A crystal with a minimum direct gap of 1.12 eV, within 0.20 eV, was sought among 10 crystals of space group C2/m. The minimum direct gap was calculated for one candidate after another with r2SCAN in VASP. Listed below is the mean nearest-neighbour distance of each candidate, taken from earlier calculations.

| candidate | mean nearest-neighbour distance (Å) |
|---|---|
| Pb2SO5 | 1.789 |
| Sr2AgAuO4 | 2.170 |
| HfTiSn2S8 | 2.497 |
| SiO2 | 1.769 |
| Mg2P2O7 | 1.619 |
| Y2AlN3 | 2.174 |
| ThCN | 1.995 |
| HfTiO4 | 1.903 |
| NaBiO3 | 2.165 |
| SiSn3O8 | 1.899 |

Earlier results for crystals of space group C2/m show that those with a larger mean nearest-neighbour distance mostly have a smaller minimum direct gap, and this was used to guide the choice of candidates. The first calculation was done for SiSn3O8 and gave a minimum direct gap of 2.11 eV. To bring the result down, ThCN was taken next, as its mean nearest-neighbour distance of 1.995 Å is larger. It gave 2.13 eV. Against the rule of thumb, ThCN took the result further from the target. Evidently the mean nearest-neighbour distance is not the only thing that matters, and the search went on. To bring the result down, NaBiO3 was taken next, as its mean nearest-neighbour distance of 2.165 Å is larger. It gave 1.62 eV. Too high a result was obtained, and the next candidate, Y2AlN3, was picked for its larger mean nearest-neighbour distance of 2.174 Å. Its result is 1.06 eV. This crystal is therefore the one that was looked for, and the search was ended there.